For Sb2Te3 (R-3m), we search for the biaxial strain in the (0001) plane at which the density equals 6.678 g/cm³ within 0.010 g/cm³. All runs use PBE+D3(BJ) in VASP 6.6.1. The set of possible settings consists of -2, -1, 0, +1 and +2 % and nothing in between.

We start at 0 % and obtain 6.614 g/cm³. We know that stretching a crystal usually lowers its density. With the current value too low, this points to -2 %, which yields 6.740 g/cm³. Through the last two results, a straight line hits the target near -1.0 %. At -1 %, the nearest setting we can use, we get 6.676 g/cm³. The result meets the target 6.678 g/cm³ within the tolerance, and we stop here after three runs.